**Finding the strain along the line at right angles to a shortest lattice vector under uniaxial stress at which TiSeS (single layer) reaches a target maximum zone-centre phonon frequency without LO shift**

This section asks which strain along the line at right angles to a shortest lattice vector under uniaxial stress gives TiSeS (single layer) a maximum zone-centre phonon frequency without LO shift of 367.73 cm⁻¹, within 0.60 cm⁻¹, and answers it with PBEsol calculations in GPAW. Calculations can be done at 0, +1, +2 and +4 % and at no other setting.

The first value, obtained at 0 %, is 370.91 cm⁻¹. A value that is too high at the outermost setting leaves a single direction open. The search therefore continues with +2 % and obtains 364.39 cm⁻¹.

A straight line through the two latest results crosses the target near +1.0 %. The closest available setting is +1 %, and it yields 367.70 cm⁻¹. This is within the tolerance, and the search ends.